NiPtGe (I-4m2): which biaxial strain in the (001) plane gives a density of 11.580 g/cm³, to within 0.007 g/cm³? Calculations with PBE in CP2K 2026.2 should answer this. Possible settings for the runs: -2.25, -1.5, -0.75 and 0 % only.

First run at 0 %: 11.561 g/cm³. The result is too low, and stretching a crystal usually lowers its density. Moved to −1.5 % accordingly, which gives 11.629 g/cm³. A straight line through the last two runs reaches the target at about −0.42 %. Nearest available setting is −0.75 %, which gives 11.597 g/cm³. Between −0.75 % and 0 % there is no further setting, and the target of 11.580 g/cm³ sits between them. Neither result is within tolerance. Nearest: −0.75 %, giving 11.597 g/cm³. Interpolating linearly gives about −0.40 %.